To find the pressure at which MoSi2 (I4/mmm) has a lattice parameter c of 7.800 Å (within 0.003 Å), I ran r2SCAN calculations in GPAW 26.7.0. Only 0, 1.5, 3 and 6 GPa are available as settings for the runs.

Starting at 0 GPa, the result is 7.830 Å. So far the value is too high. The next setting follows from the fact that pressure usually shortens the lattice parameters, which points to 1.5 GPa. Its result is 7.815 Å. From the last two runs, a linear estimate lands at about 3.0 GPa. At 3 GPa, the closest setting available, the result is 7.800 Å. That result is within the tolerance of the target, which ends the search.